We next determine the shear strain between [0001] and [1-100] that gives YAlO3 (R-3c) a minimum direct gap of 4.90 eV, within 0.01 eV, through a series of PBE calculations in Quantum ESPRESSO. Runs are available at 0, +1.12, +2.25 and +3.38 % and at no other settings.

A first run at 0 % returns 5.11 eV.

Because the first run was already at a limit of the range and came out too high, the remaining choices all fall on one side. +1.12 % was next in line and produced 5.06 eV.

The last step went the right way but not far enough, so we continued to +3.38 %. This gives 4.90 eV.

This is within the tolerance of the target value, so the search ends here after three runs.